Target: a density of 3.30 g/cm³ (tolerance 0.01 g/cm³) for ZnAlGaS4 (I-4), adjusted through the biaxial strain in the (001) plane. Method: PBEsol, VASP 6.6.1. Calculations are available only at -2.4, -1.2, 0, +1.2 and +2.4 %.

The search starts at +1.2 %, with a result of 3.34 g/cm³. The result is too high. The side of the next step is fixed by the fact that stretching a crystal usually lowers its density, and the run at +2.4 % gave 3.30 g/cm³. This is within the tolerance, and the search ends after two runs.